The aim is to find the biaxial strain in the (0001) plane at which the volume per atom of Al2GaAs3 (P3m1) reaches 23.426 Å³, within 0.080 Å³. Calculations with PBEsol in GPAW 26.7.0 are used to answer this. Only the settings -2.4, -1.2, 0, +1.2 and +2.4 % were available for the runs.

A first calculation at -1.2 % returns 22.584 Å³. At this point the result is too low. It is known that stretching a crystal usually gives it more volume. This points the search toward 0 %, where the value is 22.986 Å³. According to a straight line through the previous two runs, the target lies at about +1.3 %. At +1.2 %, the setting closest to this, the calculation gives 23.395 Å³. This is within the tolerance of the target, so the search ends here.

The runs discussed above are summarized below, listed in the sequence in which they were made.

| strain (%) | volume per atom (Å³) |
|---|---|
| -1.2 | 22.584 |
| 0 | 22.986 |
| 1.2 | 23.395 |